## Finding the thickness of a film with (11-20) faces that gives HgCdTe2 (P3m1) a set band gap

The task was to find the thickness of a film with (11-20) faces that brought the band gap of HgCdTe2 (P3m1) to 1.424 eV, within 0.050 eV. Calculations were done with rSCAN in VASP. Structural relaxation had been done separately, with r2SCAN. The search was limited to the settings for which runs were possible, namely 4.6, 6.9, 9.2 and 11.5 Å.

A first run at 11.5 Å gave 1.211 eV.

With the first run at one end of the range and its value too low, the remaining settings all lay on one side. We ran 9.2 Å next and obtained 1.439 eV.

This was within the tolerance, and the search ended after two runs.